**Finding a crystal with a given minimum direct gap among crystals of space group Immm**

Of 12 crystals of space group Immm, one was sought with a minimum direct gap of 1.530 eV, within 0.090 eV. The minimum direct gap was calculated candidate by candidate, using LDA in GPAW. Before these runs, the structures had been relaxed using PBE. The table gives the known mean atomic mass of every candidate.

| candidate | mean atomic mass (u) |
|---|---|
| Ga2InN3 | 49.38 |
| HfTi3O8 | 37.51 |
| TiGe3O8 | 32.81 |
| Sc2InN3 | 41.13 |
| Al2InN3 | 35.13 |
| TiSi3O8 | 21.68 |
| TiSn3O8 | 44.33 |
| HfSi3O8 | 32.56 |
| Si3SnO8 | 27.58 |
| SiGeSn2O8 | 38.84 |
| Si3GeO8 | 23.74 |
| Na4AgCl5 | 37.71 |

Earlier results for crystals of space group Immm showed that those with a higher mean atomic mass mostly had a smaller minimum direct gap. This guided the choice of candidates.

The first crystal calculated was HfTi3O8, with a result of 2.032 eV.

Result too high. Moved to a higher mean atomic mass with Sc2InN3 (41.13 u): 1.548 eV.

The value fell within the tolerance, so the search ended with this crystal.